# The density across crystals that contain germanium: finding a match to a target

The task is to find, among 10 crystals that contain germanium, a crystal whose density is 11.4 g/cm³ to within 0.3 g/cm³. Candidates are computed one by one with PBEsol in the unnamed plane-wave code.

The mean atomic mass is already known for every candidate and is listed below.

| candidate | mean atomic mass (u) |
|---|---|
| SiGe7 (Pmn2_1) | 67.06 |
| Pd7PtSi4Ge4 (Pm) | 83.93 |
| Zr2Ti2SiGe (P4mm) | 63.15 |
| Si5Ge3C2 (Cm) | 38.23 |
| TaNiGe (P6_3mc) | 104.09 |
| Si9GeC4 (Cm) | 26.67 |
| CoIrSiGe (P2_1) | 87.97 |
| CoGe (C2/m) | 65.78 |
| W4Si7Ge (Amm2) | 83.72 |
| GeSe2 (C222_1) | 76.86 |

We choose with a rule drawn from earlier results for crystals that contain germanium: a higher mean atomic mass mostly means a higher density.

The first candidate is W4Si7Ge, with a density of 10.3 g/cm³.

The result lies below the target. We therefore move to CoIrSiGe, with a higher mean atomic mass of 87.97 u, and obtain 11.5 g/cm³.

Since the result lies within the tolerance, this is the crystal sought and no further candidates need checking.